## Screening crystals of four elements for a target maximum zone-centre phonon frequency without LO shift

Target maximum zone-centre phonon frequency without LO shift 639.0 cm⁻¹, tolerance 10.0 cm⁻¹, among 8 crystals of four elements. Calculations one candidate at a time, SevenNet-l3i5 in SevenNet. Candidates and their bulk modulus from prior calculations:

| candidate | bulk modulus (GPa) |
|---|---|
| TiPbTeO2 (P4mm) | 67.8 |
| ZrHfCN (P3m1) | 237.2 |
| ZnAl4SnO8 (C2/m) | 168.0 |
| Na4CaCS (P-6m2) | 33.2 |
| HfTiVN3 (P3m1) | 251.2 |
| CaSc2HfO6 (R3) | 149.7 |
| Al2InAsP2 (P3m1) | 61.9 |
| HfNbSi2O8 (P2) | 188.3 |

Guide for the search: in crystals of four elements, earlier results pair a higher bulk modulus mostly with a higher maximum zone-centre phonon frequency without LO shift.

1. Run 1: ZrHfCN. Result 720.4 cm⁻¹.
2. The result is too high. The next candidate is HfNbSi2O8, with a lower bulk modulus of 188.3 GPa. It gives 843.2 cm⁻¹.
3. HfNbSi2O8 does not follow the rule of thumb: its result is further from the target. Other factors besides the bulk modulus play a part. Since the value is above the target, TiPbTeO2 follows, with its lower bulk modulus of 67.8 GPa. It gives 391.2 cm⁻¹.
4. Linear estimate from the last two results: bulk modulus about 133.9 GPa. Closest remaining candidate CaSc2HfO6 (149.7 GPa) gives 632.3 cm⁻¹.

This crystal meets the target within tolerance, found after four runs. End of search.